At what biaxial strain in the (0001) plane does CaZn2Sb2 (P-3m1) have a mean nearest-neighbour distance of 2.778 Å, within 0.003 Å? Calculations with r2SCAN in the unnamed code answer this. Calculations are available only at the following settings: -2, -1, 0, +1 and +2 %.

Starting at 0 % yields 2.794 Å. The value so far is too high. Since stretching a crystal usually moves its atoms apart, the next setting is -2 %, on the side this points to. It gives 2.761 Å. On a straight line through the previous two results the target falls at about -1.0 %. Running at -1 %, the nearest setting, gives 2.777 Å. The search is complete after three runs, since the result lies within the tolerance.